# Matching a wanted longitudinal speed of sound within a set of crystals of space group P4/mmm

To find a crystal with a longitudinal speed of sound of 4.0 km/s, within 0.1 km/s, among 10 crystals of space group P4/mmm, we calculate the longitudinal speed of sound of the candidates one by one, with PBE in the unnamed plane-wave code.

For each candidate the volume per atom is known from earlier calculations, and the values are as follows.

```
candidate  volume per atom (Å³)
CaMgHf2P4                  19.4
ZnCdO2                     12.0
GaPb2SbO6                  13.0
K2IrMoO6                   12.3
Li2MgSb                    19.7
YAlIn2                     23.3
CaMgZr2P4                  19.7
CaMgTi2P4                  18.0
ZrTiC2                     11.7
Ni2AuSn                    15.0
```

Among crystals of space group P4/mmm, a larger volume per atom has mostly gone with a lower longitudinal speed of sound in earlier results. We use this to decide which candidate to try.

The search begins with CaMgTi2P4, whose longitudinal speed of sound turns out to be 6.9 km/s.

Since the value is too high, we pick a candidate with a larger volume per atom. That is Li2MgSb, at 19.7 Å³, which yields 4.7 km/s.

That is too high, so we turn to a crystal with a larger volume per atom: YAlIn2, whose volume per atom is 23.3 Å³. It gives 4.0 km/s.

At 4.0 km/s, YAlIn2 lies within the tolerance, so the search ends after three runs.